**Locating a desired transverse speed of sound among crystals of four elements**

Which of 12 crystals of four elements comes to a transverse speed of sound of 1.821 km/s, within 0.070 km/s? Calculations with PBE in the unnamed plane-wave code, made one candidate at a time, answer this. The table below lists the mean nearest-neighbour distance of each candidate, taken from earlier calculations.

```
candidate           mean nearest-neighbour distance (Å)
Li2CdGeSe4 (I-42m)                                 2.47
LuYAl2O6 (Imm2)                                    1.97
ZnHgTeS (P-4m2)                                    2.56
Na4SiGeO6 (Cm)                                     1.90
AlIn3Sb2P2 (Cm)                                    2.56
GaIn2Sb2As (P3m1)                                  2.69
Sr3LiNbO6 (R-3c)                                   2.17
K2NaAlP2 (Ibam)                                    2.80
La2ScAlO6 (R3)                                     2.07
Cd6TeSe2S3 (Cm)                                    2.62
Ga6SbAs2P3 (C2)                                    2.44
Ca2CdHgS4 (P3m1)                                   2.62
```

Among crystals of four elements, a larger mean nearest-neighbour distance has mostly gone with a lower transverse speed of sound in earlier results. This guided the choice of candidates.

I began with Na4SiGeO6, which gave 3.275 km/s.

To bring the value down, I chose Li2CdGeSe4, whose mean nearest-neighbour distance is larger at 2.47 Å. Its result was 1.849 km/s.

That places the crystal within the tolerance, and the search among the candidates ended there.